Our goal is a lattice parameter a of 7.0074 Å for Cd3HgSe4 (Pm), within 0.0200 Å, and the setting we can change is the share of Se replaced by S. We find it by running PBE calculations in GPAW 26.7.0. Before we look for an answer, keep in mind that calculations can only be run at a fixed set of settings, namely 0, 25, 50, 75 and 100 %.

To start, we run the calculation at 25 %. It gives 7.0880 Å. The value is above the target. With only one result, we do not yet know which direction lowers it, so we try 75 % next and get 6.9273 Å. A straight line through the last two runs reaches the target at about 50 %. The nearest setting available is 50 %, and it gives 7.0088 Å. This is within the tolerance, so we stop. In total the search needed three runs.